This search targets a minimum direct gap of 2.60 eV, within 0.06 eV, among 10 crystals of space group I-4. Each candidate is calculated separately with HSE06 in VASP. The crystal structures were relaxed beforehand with PBEsol.

For all candidates, the mean atomic mass is available beforehand:

| candidate | mean atomic mass (u) |
|---|---|
| Ga4InAs5 | 76.83 |
| CaIn2Te4 | 111.45 |
| HfSi5N8 | 30.78 |
| Ga5AsP4 | 54.74 |
| CaGaInTe4 | 105.00 |
| Cu2ZnSnS4 | 54.93 |
| GaInCu2Se4 | 78.44 |
| Cr2AgBiO8 | 45.74 |
| Li2GePbS4 | 52.74 |
| GaInCu2Te4 | 102.75 |

Among crystals of space group I-4, previous calculations indicate that those with a higher mean atomic mass tend to have a smaller minimum direct gap. The search uses this trend.

We start with HfSi5N8, which gives 4.84 eV. Too high: the next candidate needs a higher mean atomic mass. Ga4InAs5, at 76.83 u, yields 1.07 eV. A straight line through the last two results puts the target at a mean atomic mass of about 58.14 u. Of the remaining candidates, Cu2ZnSnS4 comes nearest (54.93 u) and gives 1.32 eV. To raise the result, the search moves to a lower mean atomic mass with Li2GePbS4 (52.74 u), which gives 2.62 eV. After four runs, this crystal is identified as the one sought.